The question is which of 8 crystals that contain beryllium has a minimum direct gap of 1.485 eV, within 0.070 eV. I calculated the minimum direct gap for one candidate at a time, with optB88-vdW in VASP.

From earlier calculations we have the mean nearest-neighbour distance for each candidate:

| candidate | mean nearest-neighbour distance (Å) |
|---|---|
| ZnBeS2 (Pmc2_1) | 2.174 |
| BeO (wurtzite) | 1.653 |
| MgBe2P2 (P-3m1) | 2.303 |
| CaBe2P2 (P-3m1) | 2.366 |
| BeAg2SnS4 (I-4) | 2.272 |
| Na2BeSnS4 (I-4) | 2.324 |
| Li2BeSnS4 (I-4) | 2.240 |
| ZnBeTe2 (Pmc2_1) | 2.510 |

Earlier results for crystals that contain beryllium show that those with a larger mean nearest-neighbour distance mostly have a smaller minimum direct gap. I used that to choose among the candidates.

The first candidate is ZnBeS2. Its minimum direct gap comes out as 3.195 eV. The result is above the target. I moved to a crystal with a larger mean nearest-neighbour distance, CaBe2P2 with 2.366 Å. It comes out at 1.522 eV. This is the one. The search among the crystals stops here.